The task is to find, among 15 crystals of four elements, a crystal with an effective electron mass of 0.28 mₑ, to within 0.03 mₑ, calculating one candidate at a time with LDA in GPAW. The geometries used here come from an earlier relaxation with PBE. The earlier calculations give us the band gap of every candidate, as the table shows:

```
candidate     structure  band gap (eV)
NaLi2Cu3Cl6        P31m          0.786
ScAlGa2N4          P3m1          2.425
Cd3Sn2PbS6           Pm          0.414
Al2InAs2P          Imm2          0.926
LiMgAlF6          P-31c          7.260
Mg4Zn4Te5Se3         Pm          0.967
Al4Sb2AsP            Pm          0.674
BaSrHf2O6         Fm-3m          3.468
YPb2BiO6          Fm-3m          1.885
HfSi2GeO8         I-4m2          1.172
Na2TaNbO6            R3          2.642
HfNb2GeO8            Cm          1.417
Zn2Cd2Te3Se        Pmm2          0.321
ZnIn2SiO6           R-3          1.504
YAl2InN4           Pmm2          0.458
```

For crystals of four elements, earlier results show that the band gap and the effective electron mass mostly rise together, with a larger band gap going along with a larger effective electron mass, and that guides the search.

We start with YPb2BiO6, and its effective electron mass comes out as 0.32 mₑ. The result is too high, so a crystal with a smaller band gap comes next: HfNb2GeO8, with a band gap of 1.417 eV. It gives 0.94 mₑ. That went the wrong way: HfNb2GeO8 takes us further from the target, which shows the band gap alone doesn't decide it. We keep going. We're above the target, so we pick Zn2Cd2Te3Se, whose band gap of 0.321 eV is smaller. That gives 0.04 mₑ. The linear estimate from the last two results is a band gap of about 0.613 eV. Of those left, Al4Sb2AsP is nearest, with 0.674 eV, and it comes out at 0.29 mₑ. So the search stops here, since this crystal is the one we were after, found after four runs.